Among 10 crystals of space group I4/mmm that contain selenium, which one has an elastic constant C13 of 38.03 GPa, within 2.00 GPa? We calculate the elastic constant C13 one candidate at a time with SevenNet-0 in SevenNet 0.13.0.

Earlier calculations provide the formation energy for all of the candidates, collected in this table:

| candidate | formation energy (eV/atom) |
|---|---|
| Al2SeO2 | -1.93 |
| Nb2Se5 | -0.38 |
| Ga2SeO2 | -1.11 |
| Ge3Te2Se | -0.13 |
| Sc2SeO2 | -2.92 |
| Mg4CuSe5 | -0.94 |
| Mg5SeS4 | -1.37 |
| Sb2SeO2 | -0.89 |
| Bi2SeO2 | -1.02 |
| Sn4PbTe4Se | -0.37 |

What guides the choice is a trend in earlier results for crystals of space group I4/mmm that contain selenium: where the formation energy is higher, the elastic constant C13 is mostly lower.

We start with Bi2SeO2, and its elastic constant C13 comes out as 43.12 GPa.

The value lies above the target. A crystal with a higher formation energy should help, so Sb2SeO2 (-0.89 eV/atom) is next, giving 44.83 GPa.

The rule of thumb let us down with Sb2SeO2, whose result moved away from the target. The formation energy is only part of the picture, and we continue. We're above the target, so we pick Nb2Se5, whose formation energy of -0.38 eV/atom is higher. That gives 37.65 GPa.

That matches the target of 38.03 GPa, so this is the crystal the search was after.